Among 10 cadmium-doped crystals, the search looks for a maximum gap near the Fermi level of 0.42 eV, allowing 0.10 eV. Each candidate is calculated separately with PBE in VASP. Known values of the change in volume per atom, from previous calculations, for all candidates:

```json
[
  {"candidate": "Al2AsP", "crystal structure": "Cm", "defect": "Cd-doped, cell of 36 atoms", "change in volume (%)": 1.095},
  {"candidate": "ZnHgS2", "crystal structure": "Cm", "defect": "Cd-doped, cell of 36 atoms", "change in volume (%)": -0.180},
  {"candidate": "ScGaO3", "crystal structure": "R3c", "defect": "Cd-doped, cell of 40 atoms", "change in volume (%)": 3.166},
  {"candidate": "AlCuTe2", "crystal structure": "I-42d", "defect": "Cd-doped, cell of 32 atoms", "change in volume (%)": 0.928},
  {"candidate": "ScAlO3", "crystal structure": "R3c", "defect": "Cd-doped, cell of 40 atoms", "change in volume (%)": 4.968},
  {"candidate": "Zn6Te5S", "crystal structure": "Cm", "defect": "Cd-doped, cell of 36 atoms", "change in volume (%)": 1.192},
  {"candidate": "Sc2GaN3", "crystal structure": "P-3m1", "defect": "Cd-doped, cell of 24 atoms", "change in volume (%)": 3.054},
  {"candidate": "InGaZnO4", "crystal structure": "R3m", "defect": "Cd-doped, cell of 49 atoms", "change in volume (%)": 1.301},
  {"candidate": "AlIn2As2P", "crystal structure": "P3m1", "defect": "Cd-doped, cell of 24 atoms", "change in volume (%)": -0.321},
  {"candidate": "AlInP2", "crystal structure": "P-4m2", "defect": "Cd-doped, cell of 32 atoms", "change in volume (%)": 1.390}
]
```

The choice of the next candidate follows a trend from earlier results for cadmium-doped crystals: where the change in volume per atom is larger, the maximum gap near the Fermi level is mostly larger as well.

First, Cd-doped Zn6Te5S is calculated. Result: 0.75 eV.

Since the value is above the target, the search moves to a smaller change in volume per atom. Cd-doped Al2AsP, at 1.095 %, yields 1.22 eV.

With Cd-doped Al2AsP, the value moved away from the target instead of toward it. The change in volume per atom is only a rough guide. The search proceeds. Since the value is above the target, the search moves to a smaller change in volume per atom. Cd-doped ZnHgS2, at −0.180 %, yields 0.64 eV.

Above target, so the next candidate is Cd-doped AlIn2As2P, with a smaller change in volume per atom of −0.321 %. It gives 0.40 eV.

The crystal meets the criterion, so no further candidate is needed. Total: four runs.